## KCaZrTaO6 (F-43m): finding the pressure that gives a target band gap

At which pressure does the band gap of KCaZrTaO6 (F-43m) come to 2.80 eV, within 0.01 eV? This is determined here by calculations with PBE, carried out in VASP. Structural relaxation was carried out in advance with r2SCAN, and the values were calculated for those structures. Runs can be performed at 0, 2, 4, 6 and 8 GPa, and at no settings in between.

The first run, at 6 GPa, gives 2.82 eV. The first value lies above the target, but with only one point the direction is unclear. A second run at 2 GPa gives 2.78 eV. From the last two runs, a linear estimate puts the target at about 4.0 GPa. The closest setting available is 4 GPa, and there the result is 2.80 eV. Since this falls within the tolerance, the search is finished.